Finding the biaxial strain in the (001) plane that gives Sc2HfGeO7 (Cm) the band gap I want

To find the biaxial strain in the (001) plane at which Sc2HfGeO7 (Cm) has a band gap of 4.910 eV (within 0.005 eV), I ran a series of r2SCAN calculations with GPAW. The calculations can only be done at -1, 0, +1 and +2 %, not at values in between.

The first run, at 0 %, gives 4.989 eV. That is higher than wanted. To find out in which direction to move, a second run was done at +2 %, with the result 4.910 eV. That meets the target within the tolerance, so we can stop here.